Among 9 crystals of space group I4/mmm, one is sought whose minimum direct gap lies within 0.07 eV of 1.24 eV. The minimum direct gap is obtained candidate by candidate from revTPSS calculations in VASP. The calculations start from structures relaxed beforehand with r2SCAN.

The mean atomic mass of each candidate is already known and is listed below.

```json
[
  {"candidate": "Pb5Te4Se", "mean atomic mass (u)": 162.54},
  {"candidate": "Cd4CCl4", "mean atomic mass (u)": 67.05},
  {"candidate": "Mg4ZnO5", "mean atomic mass (u)": 24.26},
  {"candidate": "BaMg2As2", "mean atomic mass (u)": 67.16},
  {"candidate": "Ca4CCl4", "mean atomic mass (u)": 34.90},
  {"candidate": "BaMg2Sb2", "mean atomic mass (u)": 85.89},
  {"candidate": "BaMg2P2", "mean atomic mass (u)": 49.58},
  {"candidate": "Ge5Te4Se", "mean atomic mass (u)": 95.25},
  {"candidate": "Sr2TiO4", "mean atomic mass (u)": 41.01}
]
```

In earlier results for crystals of space group I4/mmm, those with a higher mean atomic mass have mostly shown a smaller minimum direct gap. The search makes use of this.

1. The search begins with BaMg2As2, which gives 1.16 eV.
2. With the result below the target, Cd4CCl4 follows, having a mean atomic mass of 67.05 u, which is lower. Its result is 0.99 eV.
3. Contrary to the rule of thumb, Cd4CCl4 lies further from the target, which shows that the mean atomic mass is not all that counts. With the result below the target, BaMg2P2 follows, having a mean atomic mass of 49.58 u, which is lower. Its result is 1.27 eV.

That result is within the tolerance, and this crystal is therefore the one sought.